# Finding a crystal with a chosen band gap among crystals of space group C2/m

Which of these 10 crystals of space group C2/m has a band gap of 1.416 eV, within 0.050 eV? We find out by running optB86b-vdW in VASP on one candidate at a time. Before these calculations, we relax the crystal structures with a different method, r2SCAN+D3(BJ). The table gives the mean atomic mass of each candidate, which we know from the start:

```
candidate,mean atomic mass (u)
As2Te3,106.5
AsPTe3,97.7
PtSn2S6,69.4
InSbS,89.5
NbMoS4,52.8
TaSn3Se8,97.4
NbTe2,116.0
TiGeTe6,110.8
H4C9N2O,9.8
BiSbS3,85.4
```

For crystals of space group C2/m, earlier results tell us something useful: when the mean atomic mass is higher, the band gap is mostly smaller. So we let the mean atomic mass steer the search.

First up is AsPTe3. It comes out at 0.234 eV.

That lands too low. We choose H4C9N2O, which has a lower mean atomic mass of 9.8 u, and get 1.387 eV.

So this is the crystal we are looking for, and we stop after two runs.